**Search among crystals that contain carbon for a crystal with a prescribed bulk modulus**

Among 11 crystals that contain carbon, we searched for one with a bulk modulus of 70.61 GPa, within 10.00 GPa, calculating one candidate at a time with SevenNet at the SevenNet-0 level.

Table entries below give the volume per atom of each candidate as known from earlier calculations.

| candidate | structure | volume per atom (Å³) |
|---|---|---|
| Si5Sn2C | P-42m | 20.07 |
| V6CN2 | P312 | 10.62 |
| Ta2NbC3 | Immm | 11.32 |
| TaW2CN2 | Cm | 10.67 |
| HfTaC2 | P-3m1 | 12.31 |
| MoC | rock salt | 10.49 |
| Ti3VC4 | Pm-3m | 9.89 |
| TaNbSiC | R3m | 14.24 |
| KLaC2O6 | Pmn2_1 | 14.33 |
| Ag2CS3 | Cmc2_1 | 20.69 |
| Si3PbC4 | R3m | 12.24 |

In earlier results for crystals that contain carbon, crystals with a larger volume per atom mostly had a lower bulk modulus, which guides the selection here. A first calculation for TaNbSiC gives 203.45 GPa. The value lies above the target, and the next candidate, Ag2CS3, has a larger volume per atom of 20.69 Å³. It yields 23.02 GPa. On a linear estimate, the target should be met at a volume per atom near 18.99 Å³. Si5Sn2C, with a volume per atom of 20.07 Å³, is the nearest of the remaining crystals and gives 74.90 GPa. Since this lies within the tolerance, this crystal is the one that was looked for, and three runs were needed in all.